We are given 11 crystals of space group P4mm and wish to find one whose density of states near the Fermi level lies within 0.030 states/eV per atom of 1.070 states/eV per atom. The density of states near the Fermi level is computed for a single candidate at a time, with optB86b-vdW in VASP 6.6.1. For each candidate the volume per atom has been calculated before, and the values are listed in the table.

| candidate | volume per atom (Å³) |
|---|---|
| Mn3GaCo3Si | 11.24 |
| NiCu2Ag | 12.76 |
| CrFeNiCu | 11.14 |
| Mn3GaCo3Sn | 12.55 |
| Mn3GaCo3Pb | 13.31 |
| Cu2AgPt | 13.95 |
| Cd4TeSeS2 | 23.83 |
| Mn3GaCo3Ge | 11.67 |
| AlCu2Ag | 13.81 |
| ZnCrFeNi | 12.39 |
| AlCoCuW | 12.75 |

Previous results for crystals of space group P4mm suggest that a larger volume per atom generally accompanies a lower density of states near the Fermi level. The choice of candidate is guided by this. Take ZnCrFeNi first. Its calculated density of states near the Fermi level is 1.381 states/eV per atom. Since the value is too high, we choose Cu2AgPt, with a larger volume per atom of 13.95 Å³, and obtain 0.345 states/eV per atom. A straight line through the last two results puts the target at a volume per atom of about 12.86 Å³. Of the candidates left, NiCu2Ag (12.76 Å³) comes nearest, and it gives 0.536 states/eV per atom. Too low, so a smaller volume per atom is wanted. We take Mn3GaCo3Sn (12.55 Å³), which yields 1.064 states/eV per atom. This crystal is therefore the one we wanted, found after four runs.